Calculations with PBEsol in the unnamed code are made one candidate at a time, to find which of 11 crystals of space group Cmmm that contain oxygen has a Debye temperature of 617.1 K, within 10.0 K. Already on hand for all candidates is the mean atomic mass, given below.

| candidate | mean atomic mass (u) |
|---|---|
| LaWO4 | 64.46 |
| SiGeSn2O8 | 38.84 |
| YWO4 | 56.12 |
| TaSbO4 | 61.12 |
| InMoO4 | 45.79 |
| ScWO4 | 48.80 |
| CrIn2TeO8 | 44.77 |
| Zr3GeO8 | 39.52 |
| Mg3ZnO4 | 25.29 |
| MgZnO2 | 30.42 |
| Zr4C3O | 52.12 |

Earlier results for crystals of space group Cmmm that contain oxygen show that those with a higher mean atomic mass mostly have a lower Debye temperature, which helps guide the choice. The search starts with LaWO4, which gives 356.2 K. Since the value is below the target, Zr3GeO8 follows, its mean atomic mass of 39.52 u being lower. It returns 622.1 K. That matches the target of 617.1 K, so this crystal is the one sought.